Setting the volume per atom of TaWTe2Se2 (P-6m2) through the strain along [1-100] under uniaxial stress

I looked for the strain along [1-100] under uniaxial stress at which the volume per atom of TaWTe2Se2 (P-6m2) reaches 23.97 Å³, within 0.02 Å³, by calculating it with rev-vdW-DF2 in Quantum ESPRESSO 7.5. Only -0.8, 0, +0.8 and +1.6 % can be used as settings.

At +0.8 %, the first calculation yields 23.87 Å³. At this point the result was too low. It is known that stretching a crystal usually gives it more volume, so the next run used +1.6 % and gave 23.98 Å³. That is close enough to the target of 23.97 Å³, and no further runs were needed. Interpolated between the calculated points, the setting for exactly 23.97 Å³ is roughly +1.527 %.